I looked for the share of Ta replaced by Nb at which TaC (rock salt) has a lattice parameter a of 4.4722 Å, allowing 0.0010 Å either way, and used r2SCAN in the unnamed code for every run. The available settings are 0, 25, 50, 75 and 100 %. No runs are possible between or beyond these values.

At 25 %, the first run gave 4.4667 Å. The value is too low, and one run alone does not show the direction. A second run at 75 % gave 4.4764 Å. The last two runs put the target at about 53 % on a straight line. At 50 %, the nearest available setting, I got 4.4715 Å. Since this lies within the tolerance, no further runs were needed. The search took three runs in total.